## Selection by electron affinity within a set of films with (110) faces

Among 12 films with (110) faces, the crystal with an electron affinity of 2.32 eV, within 0.10 eV, was searched for by calculating candidates individually with r2SCAN+D4 in VASP 6.6.1. All calculations were carried out on structures relaxed beforehand with PBE. For reference, the previously calculated band gap of each candidate is given in the table.

| candidate | crystal structure | film | band gap (eV) |
|---|---|---|---|
| MgO(110) | zinc blende | 9.8 Å | 3.433 |
| CsAu(110) | CsCl type | 15.5 Å | 1.649 |
| CdO(110) | zinc blende | 10.9 Å | 0.689 |
| Al2PN(110) | – | 8 Å, N at the surface | 1.009 |
| AlP(110) | – | 8 Å, P at the surface | 1.786 |
| Al2SbP(110) | – | 8 Å, Sb at the surface | 0.388 |
| Al2AsP(110) | – | 8 Å, As at the surface | 1.525 |
| CdSe(110) | zinc blende | 11.0 Å | 1.589 |
| KI(110) | CsCl type | 12.3 Å | 3.753 |
| CsI(110) | – | 11 Å, Cs at the surface | 4.121 |
| AlB2P3(110) | Cmc2_1 | 15.5 Å | 1.120 |
| CsTlI2(110) | – | 11 Å, Tl at the surface | 3.163 |

Earlier data for films with (110) faces suggest that the band gap and the electron affinity vary in opposite directions: where the band gap is larger, the electron affinity is mostly smaller. The choice of candidates followed this pattern. Al2PN(110) was calculated first, with an electron affinity of 4.12 eV. The result lies above the target. The next candidate, CsTlI2(110), has a larger band gap (3.163 eV) and gave 2.89 eV. Since the value was too high, KI(110) was calculated next, its band gap of 3.753 eV being larger. The result was 1.53 eV. A straight line through the last two results places the target at a band gap of about 3.410 eV. Of the remaining candidates, MgO(110) (3.433 eV) comes closest, and it gave 2.37 eV. The target is met by MgO(110), with a value of 2.37 eV, after four runs.